For HfTiPb2O6 (Fm-3m), we searched for the biaxial strain in the (001) plane that brings the volume per atom to 12.99 Å³, allowing a deviation of 0.03 Å³, using PBEsol as implemented in Quantum ESPRESSO 7.5. Runs are available at 0, +0.75, +1.5 and +2.25 % and at no other settings.

At 0 %, the starting point, the result is 12.94 Å³.

The value so far is too low. Since stretching a crystal usually gives it more volume, the next run moved to +0.75 %, which gave 13.07 Å³. No available setting meets the tolerance. The target of 12.99 Å³ lies between the results for the neighbouring settings 0 % and +0.75 %, but neither is close enough. The nearer of the two is 0 %, at 12.94 Å³, and a straight line between the two results reaches the target at about +0.29 %.